At which pressure does the mean nearest-neighbour distance of Nb5Mn5Si6 (P31m) reach 2.469 Å, within 0.002 Å? Calculations with PBE in the unnamed plane-wave code answer the question. Calculations are available only at 0, 2, 4 and 6 GPa.

The first run, at 0 GPa, gives 2.476 Å. So far the value is too high. It is known that pressure usually brings the atoms closer together, and this points to 4 GPa as the next setting. The calculation there gives 2.454 Å.

Drawing a straight line through the last two results puts the target near 1.3 GPa. The run is made at 2 GPa, the nearest available setting, and gives 2.464 Å. The search ends without a match. Between 0 GPa and 2 GPa, two adjacent settings, the result crosses the target of 2.469 Å, although neither comes within the tolerance. Of the two, 2 GPa comes closest with 2.464 Å. Interpolating linearly gives a setting of about 1.2 GPa.

The table below lists all of these runs in the order in which they were made.

```
pressure (GPa)  mean nearest-neighbour distance (Å)
0                                             2.476
4                                             2.454
2                                             2.464
```